# The mean nearest-neighbour distance of crystals that contain oxygen and the choice of a suitable crystal

From 13 crystals that contain oxygen, a crystal is to be identified whose mean nearest-neighbour distance is 2.263 Å, within 0.020 Å. The mean nearest-neighbour distance is obtained one candidate at a time from SevenNet-l3i5+D3(BJ) calculations in SevenNet.

The mean atomic mass is known for every candidate and is given in the following table.

| candidate | structure | mean atomic mass (u) |
|---|---|---|
| AlInO3 | P6_3/mmc | 38.0 |
| LaScNb2O8 | I-4 | 41.5 |
| Na2TaNbO6 | Fm-3m | 41.6 |
| BaTiAl2O6 | R32 | 33.5 |
| LuScO3 | R3m | 53.6 |
| ScAlSi2O7 | C2 | 21.8 |
| BaSnO3 | cubic perovskite | 60.8 |
| GaInO3 | Cm | 46.5 |
| Y2O3 | P2_1/m | 45.2 |
| ZrO2 | rutile | 41.1 |
| ScNbO4 | P-4m2 | 33.6 |
| SiGeSn2O8 | P-1 | 38.8 |
| Bi2BrClO2 | Imma | 94.2 |

Since earlier results for crystals that contain oxygen show that a higher mean atomic mass mostly accompanies a larger mean nearest-neighbour distance, this relation serves as a guide in choosing among the candidates.

1. For ZrO2, the first candidate, the calculation gives 2.117 Å.
2. To raise the result, the search moves to a higher mean atomic mass: LuScO3, with 53.6 u, gives 2.085 Å.
3. Against the rule of thumb, the result for LuScO3 lies further from the target. Evidently the mean atomic mass does not account for everything, and the search goes on. As the value falls short of the target, the next candidate should have a higher mean atomic mass. This is BaSnO3, at 60.8 u, which gives 2.253 Å.

The search is thus complete: this crystal meets the requirement within the tolerance.